### Effect of shear strain between [010] and [001] on the band gap of BaSrTi2O6 (Amm2)

The shear strain between [010] and [001] is varied until the calculated band gap of BaSrTi2O6 (Amm2) comes within 0.01 eV of 2.12 eV. All runs use PBE in VASP 6.6.1. The setting can take only the values 0, +1.2, +2.4 and +3.6 %, and no others are available for calculation.

At +2.4 %, the first run yields 2.04 eV. With the value too low and the trend unknown, the next run is placed at +1.2 %, giving 2.12 eV. This result lies within the tolerance, and the search ended.